Using rVV10 in the unnamed code, I looked for the pressure that brings the lattice parameter a of GaN (P6_3/mmc) to 3.2200 Å, to within 0.0010 Å. Keep in mind that we can run it at 0, 1.5, 3, 4.5 and 6 GPa, and at no other setting.

The first setting tried was 0 GPa, and it gave 3.2280 Å.

The value so far is too high. Since pressure usually shortens the lattice parameters, the next setting belongs on the side that corrects this, so I tried 1.5 GPa, which gives 3.2201 Å. That meets the target within the tolerance, so there was no need to go further. In all, the search used two runs.